Among 13 crystals of space group I-4m2, one is sought whose volume per atom is 22.805 Å³, within 0.900 Å³. Each candidate is calculated in turn, using PBE in GPAW.

The mean atomic mass is already known for all candidates. It is given in the table below.

| candidate | mean atomic mass (u) |
|---|---|
| TiNbO4 | 34.13 |
| HfSnS4 | 70.91 |
| SiGe5 | 65.21 |
| Si4SnC5 | 29.11 |
| In3As2N | 84.72 |
| MgZn2Te3 | 89.64 |
| GaSb | 95.74 |
| LaAlTe3 | 109.74 |
| NaFeNiAs2 | 57.47 |
| GeBi2Te2S2 | 115.70 |
| TiVO4 | 27.13 |
| CsRbSnBr2Cl4 | 70.97 |
| InGeBiTe4 | 129.55 |

Earlier work on crystals of space group I-4m2 gives a rule. A higher mean atomic mass mostly means a larger volume per atom. The search follows this rule. The search starts with HfSnS4. It gives 26.096 Å³. This lies above the target. A crystal with a lower mean atomic mass is tried next: NaFeNiAs2, at 57.47 u. The result is 17.658 Å³. A linear estimate from the last two results places the target near a mean atomic mass of 65.67 u. The closest remaining candidate is SiGe5 (65.21 u). It gives 23.297 Å³. This is the crystal that was looked for. The search ends here.